Biaxial strain in the (001) plane as a control on the volume per atom of Ge (diamond)

Using GFN1-xTB in tblite, the biaxial strain in the (001) plane is varied until the volume per atom of Ge (diamond) lies within 0.02 Å³ of 24.51 Å³. Runs are possible at -1, -0.5, 0, +0.5 and +1 % only, so the answer has to be one of these settings.

At 0 %, the first run yields 24.38 Å³. With the value too low, the choice of the next setting follows from the fact that stretching a crystal usually gives it more volume. It is +1 %, with a result of 24.62 Å³. From a linear estimate through the last two runs, the target lies near +0.54 %, so the next run is at +0.5 %, the closest setting available. It gives 24.50 Å³. That result lies close enough to 24.51 Å³, so no further run is needed.